We look for the thickness of a film with (10-10) faces that gives AlN (wurtzite) a mean nearest-neighbour distance of 1.8576 Å, to within 0.0020 Å. Each run is a PBEsol calculation in the unnamed code. Only a limited set of settings is available. It consists of 8.1, 10.8, 13.5 and 16.2 Å.

We start at 8.1 Å. The result is 1.8227 Å. At the end of the range, the first run gave a value that is too low. That leaves settings on one side only. Next is 13.5 Å, which gives 1.8501 Å.

Still short of the target. Going further, to 16.2 Å, gives 1.8570 Å. The result matches 1.8576 Å within the tolerance. We stop here.

All runs so far appear in the next table. They are given in the order in which they were made.

| thickness (Å) | mean nearest-neighbour distance (Å) |
|---|---|
| 8.1 | 1.8227 |
| 13.5 | 1.8501 |
| 16.2 | 1.8570 |